This search covers 11 crystals of space group R3m that contain phosphorus. The target is a mean nearest-neighbour distance of 2.3817 Å, within 0.0100 Å, calculated with r2SCAN in the unnamed plane-wave code for one candidate at a time. The mean atomic mass is already known for each candidate and is listed below.

| candidate | mean atomic mass (u) |
|---|---|
| Ga2In2Sb3P | 95.7 |
| GaB4AsP4 | 31.2 |
| GaIn2As2P5 | 60.4 |
| AlIn3As2P2 | 72.9 |
| In5Sb2AsP2 | 95.4 |
| In7As6P | 91.7 |
| GaIn3Sb2P2 | 90.0 |
| In5SbAsP3 | 86.4 |
| Al5SbAsP3 | 42.5 |
| Al3GaInP5 | 42.0 |
| Ga7Sb2As2P3 | 69.6 |

Among crystals of space group R3m that contain phosphorus, a higher mean atomic mass has in earlier results mostly gone with a larger mean nearest-neighbour distance. The search makes use of this. The search begins with Ga2In2Sb3P. Its mean nearest-neighbour distance is calculated as 2.6182 Å. The result exceeds the target, so the search turns to a lower mean atomic mass. With GaIn2As2P5, whose mean atomic mass is 60.4 u, the value is 2.4129 Å. The value lies above the target. The next candidate has a lower mean atomic mass: Al5SbAsP3, at 42.5 u, which gives 2.4132 Å. With Al5SbAsP3, the value moved the wrong way, despite the guide. The mean atomic mass does not account for everything, and further candidates are calculated. As the value is above the target, Al3GaInP5 is tried next, having a lower mean atomic mass (42.0 u). It yields 2.3811 Å. This matches the target of 2.3817 Å within the tolerance, so the search is complete.